The question is at which biaxial strain in the (010) plane the volume per atom of Ba2Ti2N3F3 (Cm) reaches 15.632 Å³, within 0.040 Å³. I answered it with PBE calculations in Quantum ESPRESSO 7.5. Any run would have to use one of 0, +0.8, +1.6 and +2.4 %.

The first run, at +2.4 %, gives 15.718 Å³. The current value is too high. The relevant fact here is that stretching a crystal usually gives it more volume. Following it, the next setting is +1.6 %. That run gives 15.514 Å³. Between the neighbouring settings +1.6 % and +2.4 %, the result passes through 15.632 Å³. Neither of them lands within the tolerance, though. +2.4 % comes closest, with 15.718 Å³. If the result changed linearly between them, the target would sit at roughly +2.06 %.